**Which biaxial strain in the (0001) plane gives Ti2AlN (P6_3/mmc) the in-plane stress I want**

At which biaxial strain in the (0001) plane does the in-plane stress of Ti2AlN (P6_3/mmc) reach 3.6 GPa, within 0.9 GPa? I answered this with r2SCAN calculations in the unnamed plane-wave code. I have -2.4, -1.2, +1.2 and +2.4 % to choose from when setting up runs, and nothing in between.

Starting at +2.4 %, I get 7.8 GPa. The result so far is too high. Since more stretching needs more tensile stress, I moved to -1.2 %, which gives -4.5 GPa.

From a linear estimate over the last two runs, the target should be near +1.2 %. The nearest setting I can use is +1.2 %: 4.0 GPa. That is within the tolerance, so the search ends here.